Here the task is to find, among 9 crystals that contain oxygen, a crystal whose effective electron mass is 0.38 mₑ, with a tolerance of 0.05 mₑ. Each candidate is calculated separately with LDA, running CP2K.

I start from the band gap of the candidates, which is known from earlier calculations:

| candidate | structure | band gap (eV) |
|---|---|---|
| Ti3GeO8 | R3m | 3.498 |
| TiGe2O6 | C222 | 4.260 |
| ZrTiGe2O6 | P4mm | 1.335 |
| TiO2 | C2/m | 2.780 |
| AlPO4 | Pnma | 5.683 |
| TiO2 | Fd-3m | 3.267 |
| ZnSnO2 | P2_1/m | 0.750 |
| MgZn3O4 | P3m1 | 1.113 |
| TiO2 | I4_1/amd | 2.009 |

Earlier results tell me that, for crystals that contain oxygen, the effective electron mass mostly follows the band gap. This guides which candidate I try next.

My first choice is MgZn3O4, with a result of 0.20 mₑ.

The value falls short, so I look for a larger band gap and pick ZrTiGe2O6, at 1.335 eV. Its result is 0.43 mₑ.

That is within the tolerance, so this is the crystal I was looking for.